Using PET-OMat-S in UPET, we searched for the biaxial strain in the (110) plane at which the volume per atom of SiC (zinc blende) equalled 10.185 Å³ within 0.050 Å³. Only -3, -1.5, 0, +1.5 and +3 % were open to calculation, so the answer had to be chosen from among these values.

We began at +3 % and obtained 11.040 Å³. At this stage the value was too high. It is known that stretching a crystal usually gives it more volume. The search therefore continued with +1.5 %, and the result was 10.752 Å³.

A straight line through the last two runs reached the target at about -1.5 %. The nearest available setting was -1.5 %, which gave 10.216 Å³. The value was within the tolerance of the target, which ended the search.

For reference, the runs were tabulated as follows, in the sequence in which they were performed.

```json
[
  {"strain (%)": 3, "volume per atom (Å³)": 11.040},
  {"strain (%)": 1.5, "volume per atom (Å³)": 10.752},
  {"strain (%)": -1.5, "volume per atom (Å³)": 10.216}
]
```